### Selecting from crystals of the Cu3Au type a crystal with a required density

The target is a density of 8.1 g/cm³, within 0.5 g/cm³, among 9 crystals of the Cu3Au type. Calculations with PBEsol in VASP were done for one candidate at a time.

Below is a table of the candidates with their mean atomic mass, which is already known.

```
candidate	mean atomic mass (u)
NiPt3	160.98
Nb3Sn	99.36
Pt3Ru	171.58
InAg3	109.61
TaRu3	121.04
PdIr3	170.77
MnNi3	57.75
Sr3La	100.44
VMn3	53.94
```

Among crystals of the Cu3Au type, previous results show that the density is mostly higher where the mean atomic mass is higher, so the choice was guided by the mean atomic mass. The search started with MnNi3, giving a density of 8.9 g/cm³. Since the result is too high, I moved to VMn3, whose mean atomic mass is lower at 53.94 u, and this gives 8.1 g/cm³. Since this is within the tolerance, the search ended here with the crystal that was being looked for, having needed two runs.